## Screening crystals that contain tin for a target band gap

In this protocol the band gap of 16 crystals that contain tin is calculated one crystal after the other with HSE03 in VASP until one of them reaches 5.5 eV within 0.2 eV. The crystal structures were taken from an earlier relaxation with PBEsol.

The candidates are listed below together with their mean atomic mass, which is known beforehand.

| candidate | structure | mean atomic mass (u) |
|---|---|---|
| Cu2SnS3 | Cm | 57.0 |
| SnTe | rock salt | 123.2 |
| CsRbSnCl6 | F-43m | 61.1 |
| HfSnPb2O6 | Amm2 | 80.8 |
| SnPb6S7 | R-3 | 113.3 |
| HfSnPb2O6 | I4mm | 80.8 |
| TiSnO4 | P6_3mc | 38.4 |
| TiSnO4 | P-3m1 | 38.4 |
| SnSiO4 | P321 | 35.1 |
| Hf2Si2GeSnN8 | Pm | 51.2 |
| ZrSnO4 | C2 | 45.7 |
| Hf2TiSnO8 | Cm | 54.3 |
| Cs2SnPbIBr5 | Pmmm | 111.8 |
| Cd2SnPb2S5 | R3m | 91.8 |
| GaCuSn2O6 | Pmm2 | 46.7 |
| ZnSnO2 | P3m1 | 54.0 |

Earlier results for crystals that contain tin show that those with a higher mean atomic mass mostly have a smaller band gap, and this guides the choice of the next candidate. The search starts with Hf2TiSnO8, whose band gap is calculated to be 4.4 eV. To raise the value toward the target, a crystal with a lower mean atomic mass is chosen next: TiSnO4 (P6_3mc), at 38.4 u, which gives 5.4 eV. This crystal thus meets the target within the tolerance, which concludes the search after two runs.